The task: find the pressure at which MgZn4O5 (R3m) has a density of 5.7 g/cm³, to within 0.1 g/cm³. We compute with rigid-ion Morse in LAMMPS 22 Jul 2025. Only 0, 5, 10 and 20 GPa are available as settings for the runs.

At 0 GPa, the first calculation yields 5.2 g/cm³.

The current result is too low. We use the fact that pressure raises the density and choose 10 GPa as the next setting. This run gives 5.5 g/cm³.

The linear estimate from the last two runs points to about 16.7 GPa. We run at 20 GPa, the closest available setting, and obtain 5.7 g/cm³.

That is close enough to the target 5.7 g/cm³, and the search ends. It takes three runs in total.